This record covers a search among 12 crystals of space group I4/mmm that contain arsenic for a product of resistivity and mean free path of 17.88 ×10⁻¹⁶ Ω m² within 0.50 ×10⁻¹⁶ Ω m². The product of resistivity and mean free path of each candidate was calculated individually, using PBEsol in VASP.

The table below records the volume per atom of each candidate, as obtained in earlier calculations.

| candidate | volume per atom (Å³) |
|---|---|
| BaAg2As2 | 22.692 |
| SrCu2As2 | 18.496 |
| BaFe2As2 | 19.004 |
| LaRu2As2 | 18.281 |
| SrRu2As2 | 19.094 |
| BaRu2As2 | 20.713 |
| CaFe2As2 | 15.798 |
| CaCo2As2 | 15.770 |
| CaNi2As2 | 16.058 |
| TaAs2 | 16.352 |
| SrFe2As2 | 17.394 |
| SrNi2As2 | 17.197 |

The candidates were ordered using a trend found in earlier results for crystals of space group I4/mmm that contain arsenic: those with a larger volume per atom mostly had a larger product of resistivity and mean free path.

A first calculation for BaFe2As2 returned 22.79 ×10⁻¹⁶ Ω m². Since the value exceeded the target, SrNi2As2 was chosen for its smaller volume per atom of 17.197 Å³. The result was 12.83 ×10⁻¹⁶ Ω m². The last two results, joined by a straight line, indicated a volume per atom of roughly 18.113 Å³. The next candidate was LaRu2As2 (18.281 Å³), giving 17.92 ×10⁻¹⁶ Ω m². The requirement was met, and no further crystals were examined.